Finding a target band gap among crystals that contain lithium

Which of 13 crystals that contain lithium has a band gap of 1.603 eV, within 0.200 eV? This is answered by calculating the band gap of one candidate at a time, with PBE in VASP 6.6.1.

Previous calculations provide the formation energy of each candidate. They are summarised in the table below.

```
candidate     structure  formation energy (eV/atom)
LiGaO2             Cmmm                       -1.99
BaLi2SnSe4        I-42m                       -1.18
RbLiSO4            P6_3                       -1.92
Li8VO6              R-3                       -2.01
Li5Sb               R32                       -0.32
LiPb2BiO6        P4/mmm                       -0.80
LiPt            WC type                       -0.62
Li6ZnCl8          Fm-3m                       -1.70
NaLi2TiCuSe4      P-42m                       -1.05
CsLi2AuS2          C2/m                       -0.94
Na2LiBi3S6         P2/m                       -0.66
NaLiB2O4            I-4                       -2.26
Li2Pd               R3m                       -0.29
```

Within crystals that contain lithium, previous results show an opposite trend between the two properties: as the formation energy increases, the band gap mostly decreases. The next candidate is chosen with this in mind.

1. The search starts with Li5Sb, whose band gap turns out to be 0.000 eV.
2. To bring the result up, the search picks a crystal with a lower formation energy: LiPb2BiO6 (-0.80 eV/atom). It gives 0.000 eV.
3. The last result is too low, so a crystal with a lower formation energy is next: BaLi2SnSe4, whose formation energy is -1.18 eV/atom. It gives 1.608 eV.

This crystal fits the search, and no further candidates are needed.